Finding the right biaxial strain in the (0001) plane for a chosen band gap in AlInS3 (R3c)

At which biaxial strain in the (0001) plane does the band gap of AlInS3 (R3c) reach 3.212 eV, within 0.020 eV? Calculations with PBE0@PBE in GPAW 26.7.0 can answer this. The crystal structures were relaxed beforehand with a different method, PBEsol. Runs were possible at a fixed set of settings only. These were -2, -1, 0, +1 and +2 %.

The search begins at 0 %, with a result of 3.334 eV. That is too high. One run does not show which way to go, so we try -2 %. It gives 3.507 eV. Draw a straight line through the last two points. It reaches the target near +1.4 %. At +1 %, the nearest option, the result is 3.201 eV. This is close enough to the target of 3.212 eV. The search stops after three runs.